We calculate the band gap of Al2O3 (R3m) with HSE06@PBE in GPAW at several values of the strain along [11-20] under uniaxial stress, and stop when it reaches 5.696 eV within 0.007 eV. Before these calculations, PBE relaxes all crystal structures. At present the workflow accepts just the settings -1.5, -0.75, 0, +0.75 and +1.5 %.

We begin with a run at -1.5 %, which gives 5.825 eV. At the outermost setting the first run gives a value that is too high. The remaining candidates all lie on one side, and the next run, with 0 %, gives 5.758 eV. A linear estimate from the last two runs puts the target near +1.39 %. We run the nearest available setting, +1.5 %, and get 5.692 eV. That meets the tolerance, and the search for 5.696 eV ends here.